# The share of Ga replaced by Al at which Ga3InO6 (R3) reaches the volume per atom I was after

My question here is simple: what share of Ga replaced by Al brings the volume per atom of Ga3InO6 (R3) to 10.545 Å³, give or take 0.050 Å³? To find out, I ran MACE-MPA-0+D3(BJ) calculations in MACE 0.3.16. Only the following settings could be computed: 0, 33.3, 66.7 and 100 %.

I started at 66.7 % and got 9.784 Å³.

The value is below the target. With only one point I cannot yet tell the direction, so my second run is at 0 %, giving 10.538 Å³. That is close enough to the target of 10.545 Å³, so the search ends after two runs.